Among 16 oxygen vacancies, I looked for one with a defect formation energy of 6.4 eV to within 0.2 eV, running PBEsol in Quantum ESPRESSO on one candidate after the other. The maximum shift of a host atom of each candidate is already known from earlier calculations:

| candidate | crystal structure | defect | max. shift of a host atom (Å) |
|---|---|---|---|
| BaSrNb2O6 | P4/mmm | O vacancy (site 3 of 3), cell of 29 atoms | 0.05 |
| ZrSiO4 | Imm2 | O vacancy (site 2 of 4), cell of 35 atoms | 0.34 |
| Ba3HfTi2O9 | Cmm2 | O vacancy (next to 1 Hf and 1 Ti), cell of 29 atoms | 0.12 |
| Ti3N2O3 | Cmcm | O vacancy (3-fold site), cell of 47 atoms | 0.31 |
| Sc2Si2O7 | C2/m | O vacancy (site 3 of 3), cell of 32 atoms | 0.21 |
| MgZnO2 | P3m1 | O vacancy (site 5 of 6), cell of 47 atoms | 0.30 |
| Cu2O | Pn-3m | O vacancy, cell of 23 atoms | 0.33 |
| TiSi3O8 | Cmmm | O vacancy (site 3 of 3), cell of 23 atoms | 0.11 |
| SrTiO3 | cubic perovskite | O vacancy, cell of 39 atoms | 0.10 |
| Ba2SrTi3O9 | P4mm | O vacancy (site 4 of 6), cell of 29 atoms | 0.27 |
| Sc2O3 | R-3c | O vacancy, cell of 39 atoms | 0.04 |
| Ca4SbPO | I4mm | O vacancy, cell of 34 atoms | 0.10 |
| HfTi2VO8 | Pm | O vacancy (site 8 of 8), cell of 23 atoms | 0.26 |
| YTaO4 | P2/c | O vacancy (3-fold site), cell of 23 atoms | 0.19 |
| La2O3 | P-3m1 | O vacancy (4-fold site), +1.5% biaxial strain in the (0001) plane, cell of 29 atoms | 0.09 |
| AlGa2InO6 | Cm | O vacancy (next to 2 Al, 1 Ga and 1 In), cell of 29 atoms | 0.32 |

The choice follows a trend seen in earlier results for oxygen vacancies: those with a larger maximum shift of a host atom mostly have a lower defect formation energy.

Starting with the O vacancy in SrTiO3, the calculated defect formation energy is 5.4 eV. That is too low, so the next pick has a smaller maximum shift of a host atom: the O vacancy in Sc2O3, with 0.04 Å. It gives 6.7 eV. Linearly, the last two results point to a maximum shift of a host atom near 0.05 Å. The next candidate is the O vacancy in BaSrNb2O6, whose maximum shift of a host atom of 0.05 Å is nearest, and it gives 6.3 eV. That matches the target within the tolerance, so the search stops with this crystal.